This search looked for the biaxial strain in the (0001) plane at which Fe3Co3S8 (R-3m) had a density of 4.698 g/cm³, within 0.008 g/cm³. All runs used SevenNet-0 in SevenNet 0.13.0. Runs could be carried out only at -1.5, 0, +1.5 and +3 %.

A first run was made at 0 %. It gave 4.811 g/cm³. Because stretching a crystal usually lowers its density, a value that was too high pointed towards +3 %. The run at +3 % gave 4.702 g/cm³. This was within the tolerance, and the search ended there.